## Finding the pressure at which CoSn (P6/mmm) reaches a target c-axis product of resistivity and mean free path

The task is to tune the pressure for CoSn (P6/mmm) until its c-axis product of resistivity and mean free path is 5.50 ×10⁻¹⁶ Ω m², give or take 0.02 ×10⁻¹⁶ Ω m². Each run is a PBEsol calculation in the unnamed code. The setting is limited to a fixed set. It can take 0, 5, 10 and 20 GPa, and nothing in between.

Starting at 0 GPa gives 5.63 ×10⁻¹⁶ Ω m².

The first run used the setting at one end of the range, and its value came out too high. Only settings on one side remain, so 10 GPa is next. It gives 5.40 ×10⁻¹⁶ Ω m².

Draw a straight line through the last two points. It hits the target near 5.7 GPa. The next run is at 5 GPa and gives 5.51 ×10⁻¹⁶ Ω m².

This is within the tolerance. The search ends after three runs.